At what strain along [1-100] under uniaxial stress does Ru6WMo (P-6m2) reach a volume per atom of 14.22 Å³, to within 0.01 Å³? Calculations with PBE in VASP 6.6.1 can settle this. The choice is limited to -2.25, -1.5, -0.75 and 0 %, so any answer has to be one of those.

At 0 % the result is 14.28 Å³. The value so far is too high. Since stretching a crystal usually gives it more volume, the next setting to try is -0.75 %, and that gives 14.22 Å³. That is within the tolerance, so the search stops here.